This run series determines the share of S replaced by Se at which the electronic permittivity of Li2S (antifluorite) reaches 4.052, within 0.020. Each run is a PBE calculation in VASP. Runs are possible only at the following settings: 0, 25, 50, 75 and 100 %.

Run one uses 75 %. It yields 4.237.

The first value exceeds the target. To find the direction, a second run is made at 50 %. Its result is 4.122.

The last two results define a straight line. This line meets the target at about 35 %. The next run uses the nearest setting, 25 %, and gives 4.005.

For 25 % and 50 %, the two results lie on opposite sides of 4.052. These settings are neighbours, so no setting in between can be tried. Neither result is within the tolerance. The closer one is 4.005, from 25 %. Linear interpolation gives an estimate of about 35 %.